### Screening crystals with the rock-salt structure by minimum direct gap

This search looks for a minimum direct gap of 4.84 eV, within 0.20 eV, among 11 crystals with the rock-salt structure, calculating one candidate at a time with LDA in Elk 10.4.9. All calculations use structures previously relaxed with r2SCAN. The mean atomic mass is already known for every candidate:

| candidate | mean atomic mass (u) |
|---|---|
| SrO | 51.8 |
| CaSe | 59.5 |
| MgS | 28.2 |
| NaCl | 29.2 |
| InF | 66.9 |
| TlF | 111.7 |
| NaBr | 51.4 |
| AgCl | 71.7 |
| LiF | 13.0 |
| SrSe | 83.3 |
| PbSe | 143.1 |

Within crystals with the rock-salt structure, earlier results indicate that the minimum direct gap is mostly smaller where the mean atomic mass is higher. This guides which candidate comes next.

First calculated is LiF: 9.16 eV.

A higher mean atomic mass should lower the result, so AgCl (71.7 u) follows and gives 2.76 eV.

Drawing a straight line through the two latest points gives a mean atomic mass near 52.6 u, so SrO (51.8 u) is next. It gives 3.25 eV.

Below the target. Next is NaCl, whose mean atomic mass is lower at 29.2 u, giving 4.80 eV.

This is the crystal the search was looking for.